## Adjusting the biaxial strain in the (001) plane until GaInTeS (Pm) has the required density

Which biaxial strain in the (001) plane puts the density of GaInTeS (Pm) at 4.49 g/cm³, within 0.01 g/cm³? Calculations with MACE-MPA-0 in MACE settle it. Runs are only available at 0, +0.8, +1.6 and +2.4 %.

First run at 0 %, result 4.61 g/cm³.
Stretching a crystal usually lowers its density. With the current value too high, that points to +0.8 %, and the run there gives 4.57 g/cm³.
A linear estimate from the last two runs points to about +2.40 %, so I ran the nearest setting, +2.4 %: 4.49 g/cm³.
Close enough to 4.49 g/cm³, so that ends the search after three runs.